Matching a desired Debye temperature within a set of crystals that contain titanium

The question here is which of 15 crystals that contain titanium has a Debye temperature of 428.85 K, to within 20.00 K. I calculated the Debye temperature of the candidates one after another with PET-OMat-S, using UPET. Earlier calculations provide the mean nearest-neighbour distance for each of the candidates. These values are collected in the table below.

<table>
<tr><th>candidate</th><th>mean nearest-neighbour distance (Å)</th></tr>
<tr><td>HfTiVN3 (P-3m1)</td><td>2.14</td></tr>
<tr><td>TiTaMoP3 (P3m1)</td><td>2.50</td></tr>
<tr><td>TiAs (P6_3/mmc)</td><td>2.57</td></tr>
<tr><td>Ti3Ta5C4 (P3m1)</td><td>2.29</td></tr>
<tr><td>TiCoCu2Se4 (I-42m)</td><td>2.42</td></tr>
<tr><td>ZrTi2N3 (Cmmm)</td><td>2.15</td></tr>
<tr><td>Ti3Co (P4/mmm)</td><td>2.65</td></tr>
<tr><td>Ti2NbPt (Heusler)</td><td>2.76</td></tr>
<tr><td>HfTi2N3 (C2/c)</td><td>2.15</td></tr>
<tr><td>SrTiBePb2 (P4/nmm)</td><td>2.86</td></tr>
<tr><td>TiNi4As2 (P4_2/mnm)</td><td>2.39</td></tr>
<tr><td>Sc3TiN4 (Pm-3m)</td><td>2.22</td></tr>
<tr><td>Ti2V2NiSi3 (Pm)</td><td>2.43</td></tr>
<tr><td>SrTiZnNi2 (Amm2)</td><td>2.50</td></tr>
<tr><td>ZrTi2VSi6Ge2 (C2)</td><td>2.55</td></tr>
</table>

The choice of candidates was guided by earlier results for crystals that contain titanium, in which a larger mean nearest-neighbour distance was mostly accompanied by a lower Debye temperature.

1. The first candidate was Ti3Co, for which I obtained a Debye temperature of 408.83 K.
2. This is too low, so I turned to a crystal with a smaller mean nearest-neighbour distance: TiAs, whose mean nearest-neighbour distance is 2.57 Å. It gave 436.55 K.

The crystal thus meets the criterion, and the search was complete after two runs.